PBE calculations in the unnamed code are used to find the biaxial strain in the (001) plane at which the strain normal to the plane of MnGa2FeF10 (C2/m) equals -3.493 % to within 0.300 %. Runs are available at -3, -1.5, +1.5 and +3 % and at no other settings.

At -1.5 %, the starting point, the calculation yields 1.592 %. The value obtained so far is too high. Since a crystal that is stretched in a plane usually gets thinner across it, the next run uses +3 %, which gives -3.679 %. That is within the tolerance, and the search stops here, after two runs in total.